We look among 15 crystals of space group I-4m2 that contain boron for a bulk modulus of 284.3 GPa, within 10.0 GPa. The bulk modulus is computed for a single candidate at a time, using MACE-MPA-0 in MACE 0.3.16.

The formation energy of every candidate is already known from earlier calculations. Here they are.

```
candidate  formation energy (eV/atom)
B8Sb4As3P                       0.207
In2BAsP2                        0.063
B8Sb4AsP3                       0.147
MnMoB2                         -0.455
CrMoB2                         -0.480
MnFeB2                         -0.462
ErCoCuB2                       -0.350
WMoB2                          -0.448
Ga2BSbAs2                       0.020
AlB2PN2                        -0.625
ErCoAgB2                       -0.101
TaNbB2O8                       -2.755
FePdB2                         -0.077
GaB2PN2                        -0.333
AlB2N3                         -1.030
```

The choice follows a trend seen in earlier results for crystals of space group I-4m2 that contain boron. In these crystals, the bulk modulus mostly falls as the formation energy rises. A higher formation energy usually means a lower bulk modulus. We start with In2BAsP2. The result is 69.0 GPa. The result is below the target. We turn to a crystal with a lower formation energy: AlB2N3, at -1.030 eV/atom. Its result is 283.4 GPa. That matches the target of 284.3 GPa. The search ends here, after two runs.